## The surface energy of films with (001) faces that contain indium: a search for a given value

This search aimed to find, among 9 films with (001) faces that contain indium, one whose surface energy came within 0.040 J/m² of 0.526 J/m². Each candidate was calculated in turn with PBEsol using VASP. For each candidate, the mean nearest-neighbour distance from earlier calculations is collected in the table below.

| candidate | crystal structure | film | mean nearest-neighbour distance (Å) |
|---|---|---|---|
| Ta4InTe4Se4(001) | F-43m | 16.5 Å | 2.60 |
| GaIn2(001) | I4/mmm | 12.6 Å | 3.08 |
| MgInBr3(001) | Pnma | 22.7 Å | 2.73 |
| Sc2InN3(001) | Immm | 9.6 Å | 2.14 |
| InSe(001) | Pnnm | 8.3 Å | 2.65 |
| In2Ni3Sb2(001) | C2/m | 5.0 Å | 2.54 |
| InN(001) | rock salt | 16.3 Å | 2.31 |
| GaIn3Bi4(001) | I-42m | 4.9 Å | 2.98 |
| NbInO4(001) | P2/c | 7.7 Å | 1.93 |

Among films with (001) faces that contain indium, earlier results had shown that a larger mean nearest-neighbour distance was mostly accompanied by a lower surface energy. I used this to choose the next candidate. Starting with MgInBr3(001), the surface energy was found to be 0.082 J/m². The value fell short of the target, and In2Ni3Sb2(001), whose mean nearest-neighbour distance of 2.54 Å was smaller, was calculated next. It gave 0.670 J/m². From the last two results, a straight line suggested a mean nearest-neighbour distance of about 2.59 Å. Among those left, Ta4InTe4Se4(001) was nearest at 2.60 Å, and its result was 0.274 J/m². No candidate was found to meet the requirement. From the computed values and the search rule, the mean nearest-neighbour distance of the wanted crystal was expected to lie between 2.54 Å and 2.60 Å. None of the candidates not yet calculated fell there. The best result remained 0.670 J/m², obtained for In2Ni3Sb2(001), after three runs in total.